We search 15 crystals with the antifluorite structure for one with a transverse speed of sound of 3.294 km/s, give or take 0.090 km/s, running SevenNet-0 in SevenNet for one candidate at a time. For guidance we list the known mean atomic mass of each candidate:

```
candidate  mean atomic mass (u)
Mg2Sn                      55.8
Al2Ni                      37.6
In2Au                     142.2
Al2Cu                      39.2
K2O                        31.4
Mg2Sb                      56.8
Mg2Si                      25.6
Mg2Ge                      40.4
Co2P                       49.6
Mg2Pb                      85.3
Fe2Ni                      56.8
Al2Pt                      83.0
Be2Ge                      30.2
Al2Au                      83.6
Ga2Au                     112.1
```

For crystals with the antifluorite structure, earlier results link a higher mean atomic mass to a lower transverse speed of sound in most cases. That guides which candidate comes next. Starting candidate Be2Ge. Result: 2.229 km/s. The result lies below the target. Next is Mg2Si, whose mean atomic mass is lower (25.6 u), and it yields 3.316 km/s. This is the crystal we want, and the search ends.